For ReMoS6 (P4/m), the pressure is sought at which the density equals 5.14 g/cm³ within 0.01 g/cm³. All runs use PBEsol in the unnamed plane-wave code. The data cover the settings 0, 2, 4, 6 and 8 GPa and no others.

Starting at 0 GPa yields 4.88 g/cm³. At this point the value is too low. From physics, pressure raises the density, so 2 GPa comes next, with a result of 4.96 g/cm³. Drawing a straight line through the two latest results puts the target near 6.5 GPa. At 6 GPa, the nearest setting, the result is 5.10 g/cm³. On a straight line through the previous two results the target falls at about 7.1 GPa. Running at 8 GPa, the nearest setting, gives 5.16 g/cm³. The search ends without a match. The target of 5.14 g/cm³ falls between the results for 6 GPa and 8 GPa, two neighbouring settings, and neither is within the tolerance. 8 GPa is closer, with 5.16 g/cm³, and a straight line between the results meets the target at about 7.3 GPa.